For Li2TaNbO6 (R3), the biaxial strain in the (0001) plane is to be found at which the density equals 6.137 g/cm³ within 0.010 g/cm³. To this end, a series of calculations is performed in UPET 0.3.1 with PET-MAD-S 1.6. Runs were possible at -1.6, -0.8, 0, +0.8 and +1.6 % only, and the discussion below is confined to these settings.

As a starting point, the calculation at 0 % gives 6.070 g/cm³. At -1.6 %, the calculation gives 6.205 g/cm³. This setting was selected because the preceding value was too low and because stretching a crystal usually lowers its density.

A linear estimate based on the last two runs places the target near -0.79 %. The closest setting that can be used is -0.8 %, and there the result is 6.134 g/cm³. This is sufficiently close to the target value of 6.137 g/cm³, and the search ends here.

The table that follows records each run in turn, from the first to the last.

| strain (%) | density (g/cm³) |
|---|---|
| 0 | 6.070 |
| -1.6 | 6.205 |
| -0.8 | 6.134 |